I looked for a maximum zone-centre phonon frequency without LO shift of 77.4 cm⁻¹, within 8.0 cm⁻¹, among 10 crystals that contain caesium. Each candidate was calculated in turn, using PBE+D3(BJ) in CP2K 2026.2.

Below is what earlier calculations give for the volume per atom of each candidate.

```
candidate	volume per atom (Å³)
CsRbCl2 (P4/mmm)	33.39
Cs2InAgI6 (Fm-3m)	41.90
Cs2SnI6 (Fm-3m)	44.50
Cs2InAgBr6 (Fm-3m)	33.89
CsPbI3 (cubic perovskite)	50.94
CsPbBr3 (cubic perovskite)	41.75
CsH (rock salt)	32.05
Cs2InAgCl6 (Fm-3m)	29.22
CsRbI2 (P4/mmm)	45.56
Cs2Pb2I3Cl3 (P-4m2)	44.32
```

Earlier results help here. For crystals that contain caesium, those with a larger volume per atom mostly show a lower maximum zone-centre phonon frequency without LO shift. So the volume per atom guides the search.

First up was Cs2SnI6. The result was 150.7 cm⁻¹. The value was too high, so the next candidate needed a larger volume per atom. CsPbI3 has 50.94 Å³. Its result was 72.7 cm⁻¹. That matches 77.4 cm⁻¹ within the tolerance. This is the one. It took two runs.